Calculations with optB88-vdW, run in CP2K, were used to find the pressure that brings the Fermi velocity of LiGa2Ir (Heusler) to 8.35 ×10⁵ m/s, allowing a deviation of 0.03 ×10⁵ m/s. Structural relaxation was done separately, with PBEsol, prior to the calculations reported here. For this question the available runs cover 0, 3, 6, 9 and 12 GPa only.

A first calculation at 0 GPa returns 8.05 ×10⁵ m/s. The opening run sat at the end of the available range and fell short of the target. Only one direction is left to try, so 3 GPa follows, with a result of 8.20 ×10⁵ m/s.

A linear estimate from the last two results puts the target near 6.0 GPa, so the next run is at 6 GPa, the closest setting available, and gives 8.36 ×10⁵ m/s. This meets the target of 8.35 ×10⁵ m/s within the tolerance, and the search is complete.